Dependence of the volume per atom of SiC (P6_3mc) on pressure

The aim is to find the pressure at which the volume per atom of SiC (P6_3mc) reaches 10.172 Å³, within 0.030 Å³. This is determined with PBE calculations in SIESTA. Runs are available at 0, 5, 10 and 15 GPa and at no intermediate or further settings.

The run at 0 GPa is the first and gives 10.647 Å³.
So far the result is too high. From physics, pressure lowers the volume per atom. Accordingly, 10 GPa was run next, and it gave 10.190 Å³.
The result is within the tolerance, which ends the search. In total, two runs were needed.